## Selection from crystals of space group C2/m by transverse speed of sound

Target: a transverse speed of sound of 3.9 km/s within 0.1 km/s, among 9 crystals of space group C2/m. Each candidate was calculated individually with PBEsol using GPAW.

The volume per atom of each candidate, taken from earlier calculations, is listed below.

```
candidate  volume per atom (Å³)
NaLiS2                    18.29
Pb6SeS5                   26.05
Sr2HfSnO6                 13.40
GeO2                       9.95
TaAsP                     16.74
AlInCu2O4                 11.84
Li2LuBiS4                 19.88
Sr2BiSbO6                 14.66
K4AgAuAs2                 28.74
```

Among crystals of space group C2/m, a larger volume per atom has mostly gone with a lower transverse speed of sound in earlier results, and the selection was made accordingly.

The first candidate is NaLiS2, with a transverse speed of sound of 3.1 km/s. The value lies below the target. AlInCu2O4, whose volume per atom is smaller at 11.84 Å³, was calculated next and gives 3.0 km/s. The result for AlInCu2O4 moved away from the target, contrary to the rule of thumb, so the volume per atom alone does not determine the outcome. The search was continued. Since the value falls short of the target, GeO2 was taken next because of its smaller volume per atom of 9.95 Å³. The result is 3.9 km/s. The result matches the target of 3.9 km/s within the tolerance, so this is the crystal sought.